I ran MACE-MPA-0 in MACE 0.3.16 to find the share of Si replaced by Bi at which Si3Sn (R3m) reaches a lattice parameter c of 20.245 Å. The tolerance was 0.020 Å. At the moment the only settings I can compute are 0, 4.76, 8.33 and 16.67 %.

The first run, at 4.76 %, gives 20.309 Å.

That is too high. One run doesn't show which way to go, so I made a second one at 8.33 %. It gives 20.346 Å.

That step went the wrong way. So I tried 0 %, on the other side. It gives 20.253 Å.

This one is within the tolerance. The search is finished.